# Search over biaxial strain in the (001) plane for the target band gap of GaAs (zinc blende)

The question is which biaxial strain in the (001) plane gives GaAs (zinc blende) a band gap of 0.66 eV, within 0.02 eV. It was answered by calculations with rSCAN in GPAW 26.7.0. Calculations are available only at the following settings: -1.5, -0.75, 0, +0.75 and +1.5 %.

Starting from 0 %, the first result is 0.92 eV. The result lies above the target. To learn which way to move, a second run was made at -1.5 %, and it gives 0.99 eV. Since the value moved away from the target, the next run was made at +0.75 %, on the other side. The result is 0.79 eV. A straight line through the last two runs reaches the target at about +2.21 %. The nearest available setting is +1.5 %, which gives 0.67 eV. This is within the tolerance of the target, so the search stops here after four runs.

Each run discussed above appears in the table below, in the order it was performed.

```
strain (%)  band gap (eV)
0                    0.92
-1.5                 0.99
0.75                 0.79
1.5                  0.67
```